**Picking out a crystal of wanted formation energy from crystals that contain aluminium**

The goal is a formation energy of -0.9364 eV/atom, within 0.0500 eV/atom, among 11 crystals that contain aluminium. Each candidate is calculated in turn, using r2SCAN+D3(BJ)-ATM in the unnamed plane-wave code.

Earlier calculations give the mean nearest-neighbour distance of each candidate, listed below.

\begin{tabular}{lr}
\hline
candidate & mean nearest-neighbour distance (Å) \\
\hline
Al2PN (R3m) & 2.022 \\
Sc2AlInN4 (Cm) & 2.155 \\
Al2InP2N (P3m1) & 2.247 \\
AlCu2Ag (P-6m2) & 2.444 \\
ZnAlNO (Pca2\_1) & 1.864 \\
YAlGaN3 (Cc) & 1.952 \\
AlAgS2 (I-42d) & 2.327 \\
LaY3Al4O12 (Im-3m) & 2.001 \\
Al6As5P (P31m) & 2.415 \\
Al3GaSb2AsP (Pm) & 2.465 \\
NaAlTe2 (Amm2) & 2.769 \\
\hline
\end{tabular}

For crystals that contain aluminium, earlier results mostly pair a larger mean nearest-neighbour distance with a higher formation energy. Candidates are picked with this in mind.

A first run on Al6As5P yields -0.6231 eV/atom. With the result too high, we turn to AlAgS2, which has a smaller mean nearest-neighbour distance (2.327 Å). Result: -0.9615 eV/atom. The search is therefore over: this crystal meets -0.9364 eV/atom.